The target is a lattice parameter a of 3.6235 Å for SnS2 (CdI2 type), within 0.0030 Å. The corresponding pressure is located by a sequence of LDA calculations in SIESTA. Within the present scheme, calculations are possible exclusively at 0, 1.5, 3, 4.5 and 6 GPa.

The search begins at 0 GPa, where the value is 3.6723 Å. The current value is too high. It is known that pressure usually shortens the lattice parameters. The search therefore moves to 3 GPa, which yields 3.6447 Å. The straight line through the two most recent results meets the target at roughly 5.3 GPa. At 6 GPa, the nearest setting that can be used, the calculation gives 3.6188 Å. The target lies between the results at 3 GPa and 6 GPa, so the next run is at 4.5 GPa, between the two. It gives 3.6317 Å. Neither 4.5 GPa nor 6 GPa gives a result within the tolerance, although they are neighbouring settings and the target, 3.6235 Å, lies between their results. The closest result is 3.6188 Å, for 6 GPa. A linear estimate places the target at about 5.5 GPa.

For reference, the runs described above are tabulated below in the sequence in which they were carried out.

| pressure (GPa) | a (Å) |
|---|---|
| 0 | 3.6723 |
| 3 | 3.6447 |
| 6 | 3.6188 |
| 4.5 | 3.6317 |